**Which share of P replaced by As gives the wanted lattice parameter a for Be2SiGeP4 (I-4)**

Target: a lattice parameter a of 5.222 Å for Be2SiGeP4 (I-4), within 0.010 Å. The setting to vary is the share of P replaced by As. All runs use MACE-MPA-0+D3(BJ) in MACE. The search is limited to 0, 25, 50, 75 and 100 %. Runs cannot be made at any other setting.

A first calculation at 0 % gives 5.095 Å.

No setting lies past the one used first. That first value was too low. The search can therefore move in one direction only. It moves to 50 %, which gives 5.227 Å.

The result meets the target of 5.222 Å within the tolerance. The search stops after two runs.